# Pressure as a control on the lattice parameter a of AlBSbN (Pmm2)

The task: find the pressure at which AlBSbN (Pmm2) has a lattice parameter a of 2.7402 Å, within 0.0020 Å. We calculate with LDA in SIESTA 5.4.2. The answer has to come from a fixed set of settings, because runs are possible only at 0, 3, 6, 9 and 12 GPa.

The first run, at 3 GPa, gives 2.7591 Å. So far the result is too high. We know that pressure usually shortens the lattice parameters. This points us to 6 GPa, and the run there gives 2.7521 Å. The last two runs, joined by a straight line, put the target at about 11.1 GPa. We take 12 GPa as the nearest setting and find 2.7358 Å. We fit a straight line to the last two runs and read off about 10.4 GPa. The run at 9 GPa, nearest to that, gives 2.7438 Å. No available setting meets the tolerance. The target of 2.7402 Å falls between 9 GPa and 12 GPa, of which 9 GPa comes closer with 2.7438 Å. Interpolating linearly between them, we expect the target at roughly 10.3 GPa.